Among 9 crystals of space group C2/m, a crystal is sought whose mean nearest-neighbour distance equals 2.955 Å, within 0.020 Å. Each candidate is calculated in turn with PBE+D3(BJ) in VASP.

The table below gives the mean atomic mass of each candidate, which is available in advance.

```
candidate  mean atomic mass (u)
InBr3                        89
Bi4Te3Se3                   146
Bi4TeSe5                    136
SbSeS                        78
AgSbCl4                      62
WMoSe4                       99
InCuBr4                      83
PdBi2                       175
HfPtS4                       84
```

Guided by earlier results for crystals of space group C2/m, in which a higher mean atomic mass mostly came with a larger mean nearest-neighbour distance, the search picks its candidates accordingly. The first candidate is Bi4TeSe5, with a calculated mean nearest-neighbour distance of 2.922 Å. A higher mean atomic mass is needed after this low result, and Bi4Te3Se3, at 146 u, is calculated next, giving 2.963 Å. In total two runs were needed to find the crystal that was looked for.